Volume per atom of Zn2TeSe (R3m) as a function of strain along [0001] under uniaxial stress

We look for the strain along [0001] under uniaxial stress at which Zn2TeSe (R3m) has a volume per atom of 25.38 Å³, within 0.02 Å³. The runs use r2SCAN in GPAW 26.7.0. Runs can be carried out at 0, +1, +2 and +3 % and at no other setting.

At +1 %, the first run yields 25.52 Å³.

The last result is too high, and stretching a crystal usually gives it more volume. Accordingly, 0 % is tried next. It yields 25.38 Å³.

The result lies within the tolerance, and the search stops here, after two runs.